Task: among 8 crystals that contain iodine, find one with an effective hole mass of 0.906 mₑ, within 0.030 mₑ. Method: LDA. Program: the unnamed code. One candidate per run. Table: band gap for each candidate, from earlier calculations.

<table>
<tr><th>candidate</th><th>structure</th><th>band gap (eV)</th></tr>
<tr><td>Cs2TiI4BrCl</td><td>Cm</td><td>0.497</td></tr>
<tr><td>Cs2Pb2I2BrCl3</td><td>Pmmm</td><td>1.091</td></tr>
<tr><td>ZrPI</td><td>P3m1</td><td>1.276</td></tr>
<tr><td>Cs2TiIBrCl4</td><td>I4mm</td><td>1.074</td></tr>
<tr><td>Cs2TiI2BrCl3</td><td>Cm</td><td>0.560</td></tr>
<tr><td>Pb4ICl7</td><td>Pm</td><td>2.936</td></tr>
<tr><td>Ba4I5Cl3</td><td>Pm</td><td>3.330</td></tr>
<tr><td>Cs2Pb2I3Cl3</td><td>Pmmm</td><td>1.182</td></tr>
</table>

The choice uses a trend seen before in crystals that contain iodine. Crystals of this kind with a larger band gap mostly have a larger effective hole mass.

The first candidate, Cs2TiI4BrCl, gives 0.516 mₑ. The last result is too low, so the search moves to a larger band gap. Cs2Pb2I3Cl3 (1.182 eV) gives 0.141 mₑ. Cs2Pb2I3Cl3 moved the value away from the target, against the rule of thumb. The band gap alone does not decide the result. The search continues. Since the value falls short of the target, we pick Ba4I5Cl3, with a larger band gap of 3.330 eV. Its result is 0.923 mₑ. It meets the target of 0.906 mₑ within the tolerance. The search stops after three runs.